# A search over the pressure for a target volume per atom of GaCuCl4 (Cmmm)

We seek the pressure at which GaCuCl4 (Cmmm) has a volume per atom of 19.251 Å³. A deviation of 0.100 Å³ is accepted. The volume per atom is calculated with PBEsol, using Quantum ESPRESSO. The choice of setting is limited. A run can be made at 0, 2, 4, 6 and 8 GPa only.

The first run, at 0 GPa, gives 20.473 Å³. The current value is too high. We recall that pressure lowers the volume per atom. This points to 2 GPa as the next setting, and the calculation gives 19.317 Å³. That value falls within the tolerance, and the search stops here.